## Control of the maximum zone-centre phonon frequency without LO shift of Sr2ZrTiO6 (I4/m) by strain along [001] under uniaxial stress

PBEsol calculations with the unnamed code locate the strain along [001] under uniaxial stress giving Sr2ZrTiO6 (I4/m) a maximum zone-centre phonon frequency without LO shift of 803.5 cm⁻¹ (tolerance 1.0 cm⁻¹). Calculations are available only at -1, -0.5, 0, +0.5 and +1 %.

Starting at 0 % gives 807.2 cm⁻¹. The result lies above the target. To find the direction, we calculate at −1 % and obtain 818.4 cm⁻¹.

Linear estimation puts the target at about +0.33 %. The nearest setting available is +0.5 %, giving 802.8 cm⁻¹. This meets the target of 803.5 cm⁻¹ within tolerance, ending the search after three runs.

All runs described above are listed below in the order performed.

```
strain (%)  max. phonon at Γ, no LO shift (cm⁻¹)
0                                          807.2
−1                                         818.4
0.5                                        802.8
```